Selecting a crystal by minimum direct gap from crystals that contain phosphorus

Which of 12 crystals that contain phosphorus comes to a minimum direct gap of 1.96 eV, within 0.07 eV? Calculations with rSCAN in VASP, made one candidate at a time, answer this. I took the structures from an earlier relaxation with PBEsol. Below, each candidate is listed with its mean atomic mass, which is already known.

| candidate | mean atomic mass (u) |
|---|---|
| Al2In2Sb3P (Pmm2) | 84.98 |
| AlGa2P3 (P3m1) | 43.23 |
| Al2SbP (P3m1) | 51.67 |
| NaLi5P2 (P3m1) | 14.95 |
| Al6AsP5 (Pm) | 32.64 |
| AlGa2SbP2 (Cm) | 58.36 |
| Al5InAs3P3 (P1) | 47.28 |
| AlInP2 (P3m1) | 50.94 |
| Al2GaAsP2 (P3m1) | 43.43 |
| Al2AsP (Pmn2_1) | 39.96 |
| Al2AsP (R3m) | 39.96 |
| AlGa2P2N (Cm) | 40.40 |

Earlier results for crystals that contain phosphorus show that those with a higher mean atomic mass mostly have a smaller minimum direct gap, and I used this to guide the choice.

A first calculation for Al2GaAsP2 gave 2.13 eV. As the result was above the target, the next candidate needed a higher mean atomic mass. Al5InAs3P3, with 47.28 u, gave 1.92 eV. That places the crystal within the tolerance, and the search among the candidates ended there.